### Searching crystals that contain sodium for a wanted effective electron mass

Calculations with r2SCAN in GPAW 26.7.0, one candidate at a time, should find which of 11 crystals that contain sodium has an effective electron mass of 0.18 mₑ within 0.02 mₑ. We use crystal structures that PBEsol relaxed beforehand.

For each candidate, the band gap is already known from earlier calculations:

```
candidate     structure  band gap (eV)
NaHf2BiO6        P4/mmm          2.536
NaBiS2             R-3m          1.816
Na2HgSiTeSe3         Cm          0.959
Rb3KNa4Te4        P-43m          2.479
NaTi2BiO6        P4/mmm          2.435
NaNO2              Imm2          2.868
NaGaSe2           I-42d          2.407
RbK3Na4Te4        P-43m          2.582
NaLi2F3            P2/m          8.557
Na2Zn2SiSe         P4mm          0.559
NaGaTe2           I-42d          2.015
```

Among crystals that contain sodium, a larger band gap mostly goes with a larger effective electron mass, as earlier results show. The search uses this to choose its candidates. We begin with NaLi2F3 and obtain 0.72 mₑ. A smaller band gap should bring the value down, so we try NaNO2 (2.868 eV) and find 2.78 mₑ. NaNO2 does not follow the rule of thumb: its result lies further from the target, so more than the band gap matters. A smaller band gap should bring the value down, so we try Na2Zn2SiSe (0.559 eV) and find 0.14 mₑ. A linear estimate from the last two results points to a band gap near 0.594 eV. The closest remaining candidate is Na2HgSiTeSe3 (0.959 eV), which yields 0.18 mₑ. This value meets the target of 0.18 mₑ, so the search has found its crystal.